# Band gap across crystals of space group I-4: finding a match to the target

Out of 15 crystals of space group I-4, which one has a band gap of 5.26 eV within 0.20 eV? Candidates are calculated one at a time with r2SCAN in VASP 6.6.1 to answer this. The table below lists the volume per atom for each candidate, taken from earlier calculations.

| candidate | volume per atom (Å³) |
|---|---|
| In2CdS4 | 26.171 |
| ZnAgPO4 | 13.539 |
| Hf2SiGeO8 | 9.978 |
| BaMgZrHfO6 | 13.159 |
| ZnAg2SiS4 | 20.729 |
| BaZrHfPbO6 | 14.319 |
| ZnGa2Se4 | 24.187 |
| AlAsS4 | 24.140 |
| ZnIn2S4 | 24.164 |
| AlNO4 | 10.872 |
| VBeAg2Se4 | 22.788 |
| MgAg2SnSe4 | 27.358 |
| Mg2AlAgS4 | 21.875 |
| Ga2CdTe4 | 32.810 |
| Si9Pb | 21.582 |

For crystals of space group I-4, earlier results show that the band gap is mostly smaller where the volume per atom is larger, so the search follows that trend.

Starting with Mg2AlAgS4, the calculation gives 2.90 eV.

The result is too low, so a crystal whose volume per atom is smaller comes next. That is ZnAgPO4 (13.539 Å³), which gives 2.13 eV.

For ZnAgPO4 the value went the wrong way despite the rule of thumb, which shows that the volume per atom alone does not decide the outcome. Even so, the search goes on. As the result lies below the target, the search continues with Hf2SiGeO8, where the volume per atom is smaller at 9.978 Å³, and obtains 5.15 eV.

That matches the target of 5.26 eV, and the search ends after three runs.